**Which of the crystals of space group C2/m meets a target longitudinal speed of sound**

The aim is to find, among 13 crystals of space group C2/m, one with a longitudinal speed of sound of 6.81 km/s, give or take 0.20 km/s. Candidates are calculated one by one with MACE-MPA-0+D3(BJ) in MACE.

Each candidate's mean atomic mass is already available. Here they are.

| candidate | mean atomic mass (u) |
|---|---|
| GaIn3Cu4O8 | 50 |
| YGaO3 | 41 |
| Ce3SnO8 | 56 |
| Y2Sc9GaN12 | 34 |
| MgZn4O5 | 37 |
| K2LaLuTe4 | 113 |
| ScAlCu2O4 | 33 |
| LaAlAg2O4 | 56 |
| LaTaSn2O6 | 65 |
| Ca2TaBiO6 | 57 |
| Zn2GePb2O8 | 57 |
| AlGaCu2O4 | 36 |
| LiHf2BiO6 | 67 |

Previous results for crystals of space group C2/m point to a simple pattern. Where the mean atomic mass is higher, the longitudinal speed of sound is mostly lower, and the search follows that. The search opens with AlGaCu2O4, and the result is 6.59 km/s. Since the value falls short, we turn to ScAlCu2O4, with a lower mean atomic mass of 33 u. The result is 6.98 km/s. This crystal fits the target, and the search ends here.